### Finding the right biaxial strain in the (001) plane for the density of ZrHf3O8 (I-42m)

In this part we want to find the biaxial strain in the (001) plane at which the density of ZrHf3O8 (I-42m) reaches 9.405 g/cm³, within 0.030 g/cm³. To answer this we ran calculations with PET-OMAD-S in UPET 0.3.1. Only the settings -2, -1, 0, +1 and +2 % were possible for the runs.

The run at 0 % comes out at 9.562 g/cm³. So far the value is too high. We know that stretching a crystal usually lowers its density, so the next step was +1 %, which gave 9.411 g/cm³. That lies within the tolerance of the target, so no more runs are needed.